Finding the biaxial strain in the (100) plane at which GaCuSeS (Cc) reaches a target band gap

At what biaxial strain in the (100) plane is the band gap of GaCuSeS (Cc) equal to 0.80 eV, within 0.02 eV? We answer with r2SCAN runs in VASP. The structures had been relaxed beforehand with a different method, PBE. The available settings are limited to -2.4, -1.2, 0, +1.2 and +2.4 %.

We begin at 0 % and obtain 0.63 eV.

Too low. A single run does not tell the direction, so we try +1.2 % as well and get 0.54 eV.

Drawing a straight line through the last two points puts the target near -2.3 %. We run the nearest setting, -2.4 %, and get 0.79 eV.

This matches 0.80 eV within the tolerance, which ends the search.